### Determination of the strain along [111] under uniaxial stress at which Ge (diamond) attains a prescribed volume per atom

The strain along [111] under uniaxial stress at which the volume per atom of Ge (diamond) attains 23.101 Å³, to within 0.020 Å³, is to be determined. For this purpose, calculations are carried out with PET-OMAD-S using UPET. The settings open to calculation are restricted to 0, +1, +2 and +3 %.

The first run, at 0 %, gives 22.807 Å³.

The value obtained so far is too low. Since stretching a crystal usually gives it more volume, the next run is made at +2 %, which gives 23.092 Å³.

The deviation from the target of 23.101 Å³ is within the tolerance, so the search stops here, after two runs in all.